**Matching a wanted effective hole mass within crystals that contain aluminium**

Which of 14 crystals that contain aluminium has an effective hole mass of 1.1 mₑ, within 0.1 mₑ? The effective hole mass is calculated with PBE in VASP, one candidate at a time.

Values of minimum direct gap for the candidates, taken from earlier calculations:

```
candidate,minimum direct gap (eV)
Al2GaAs3 (P3m1),0.94
ZnAlInO4 (R3m),1.75
ZnAl6SnN8 (Pm),2.24
AlGa4As5 (I-4m2),0.44
AlGaTlP3 (Imm2),0.70
ScAlGaBiO6 (R3),3.17
AlAuAsI (R3m),0.88
La2AlBiO6 (P-6m2),2.87
Al4GaP5 (I-4m2),1.70
La2LuAlO6 (R-3),4.38
Y2ScAlN4 (Pmm2),1.37
Al7InAs3P5 (Cm),1.63
AlGaSbP (I2_12_12_1),0.42
Lu2AlGaO6 (R3),4.25
```

The choice is guided by earlier results for crystals that contain aluminium: where the minimum direct gap is larger, the effective hole mass is mostly larger as well.

La2LuAlO6 comes first and gives 1.5 mₑ. Since the value is too high, the search moves to a smaller minimum direct gap: Lu2AlGaO6 (4.25 eV), giving 2.5 mₑ. With Lu2AlGaO6, the result moves away from the target despite its minimum direct gap. The search proceeds. To bring the value down, ZnAl6SnN8 with a smaller minimum direct gap (2.24 eV) is calculated next: 0.7 mₑ. A straight line through the last two points calls for a minimum direct gap of about 2.69 eV. La2AlBiO6, whose minimum direct gap is 2.87 eV, comes nearest and gives 1.1 mₑ. The result is within the tolerance, and this crystal is the one sought.